Which biaxial strain in the (010) plane gives TiSi3O8 (C2/m) the wanted minimum direct gap

This section looks for the biaxial strain in the (010) plane at which the minimum direct gap of TiSi3O8 (C2/m) is 1.721 eV, within 0.008 eV. All runs use LDA in CP2K. Structures used here come from an earlier relaxation with PBE. Calculations can be carried out only at the following settings: 0, +0.75, +1.5 and +2.25 %.

A first run at 0 % yields 1.553 eV. Because the opening run used the extreme setting and fell short of the target, the remaining options all lie on one side of it. Next in line is +1.5 %, with a result of 1.657 eV.

From a linear estimate through the last two runs, the target lies near +2.42 %. The run at +2.25 %, the closest available, gives 1.718 eV. This meets the target of 1.721 eV within the tolerance, and no further runs are needed after three runs.

For reference, the complete set of runs is collected here in the order they were made.

| strain (%) | minimum direct gap (eV) |
|---|---|
| 0 | 1.553 |
| 1.5 | 1.657 |
| 2.25 | 1.718 |